This example searches among 11 crystals that contain oxygen. The goal is a band gap of 2.5 eV, within 0.2 eV. Each run calculates one candidate with PBE+D3(BJ) in SIESTA.

For every candidate we already know the mean atomic mass. The table gives it.

| candidate | mean atomic mass (u) |
|---|---|
| Ag2Bi2SO3 (Imm2) | 89 |
| SrBi2O4 (C2/m) | 81 |
| Li2BeSiO4 (Pc) | 14 |
| MgCdO2 (P4/mmm) | 42 |
| Mg7ZnO8 (P2/m) | 23 |
| Al2O3 (R-3c) | 20 |
| MgZnO2 (Pmn2_1) | 30 |
| GaInO3 (R-3) | 47 |
| Sr6SnPbO2 (Fm-3m) | 88 |
| Ba2LaSbO6 (C2/m) | 63 |
| CaCO3 (R-3c) | 20 |

Among crystals that contain oxygen, a higher mean atomic mass mostly goes with a smaller band gap. This is known from earlier results, and it guides our choice. Start with Al2O3. Its band gap is 5.9 eV. We are too high. A crystal with a higher mean atomic mass should help. Ba2LaSbO6 has 63 u and gives 3.3 eV. A linear estimate from the last two results gives a mean atomic mass of about 76 u. Among the crystals left, SrBi2O4 is nearest, at 81 u. There we get 2.4 eV. The search ends here, since this crystal is the one we looked for.